The search asks which of 12 crystals of space group P4/nmm has a maximum zone-centre phonon frequency without LO shift of 160.0 cm⁻¹, within 20.0 cm⁻¹. The maximum zone-centre phonon frequency without LO shift is calculated with PBEsol in VASP, one candidate at a time. The following table lists the candidates together with their mean nearest-neighbour distance, which earlier calculations had already provided.

| candidate | mean nearest-neighbour distance (Å) |
|---|---|
| KZnSb | 2.993 |
| HfAu | 2.822 |
| SnPbTe2 | 3.152 |
| PtSO | 2.267 |
| CsLaMoO5 | 2.068 |
| SrZnPF | 2.460 |
| NaHgP | 2.788 |
| LaIO | 2.731 |
| LaRuSi | 2.635 |
| ZnPbO2 | 2.164 |
| RbNaS | 2.979 |
| PtRh | 2.673 |

Earlier results for crystals of space group P4/nmm show that those with a larger mean nearest-neighbour distance mostly have a lower maximum zone-centre phonon frequency without LO shift, and this guided the choice of candidates. Calculating LaIO first yields a maximum zone-centre phonon frequency without LO shift of 457.6 cm⁻¹. Since the value lies above the target, the search moves to a larger mean nearest-neighbour distance and takes SnPbTe2 (3.152 Å), which yields 103.2 cm⁻¹. From a straight line through the previous two points, the target should correspond to a mean nearest-neighbour distance of about 3.085 Å. The candidate nearest to this is KZnSb, with 2.993 Å, which gives 176.4 cm⁻¹. That result matches the target of 160.0 cm⁻¹, so this crystal is the one that was sought.